To settle which biaxial strain in the (001) plane yields a volume per atom of 9.458 Å³ for Mg3ZnO4 (Pm-3m), within 0.020 Å³, a series of LDA calculations was run in CP2K 2026.2. Because runs can only be performed at -1, 0, +1 and +2 %, the question comes down to choosing among these settings.

Starting at 0 %, the calculation returns 9.333 Å³.

So far the result is too low. Physics offers a guide here: stretching a crystal usually gives it more volume. Following that hint, the next run uses +1 % and yields 9.453 Å³.

That falls inside the tolerance, which brings the search to a close.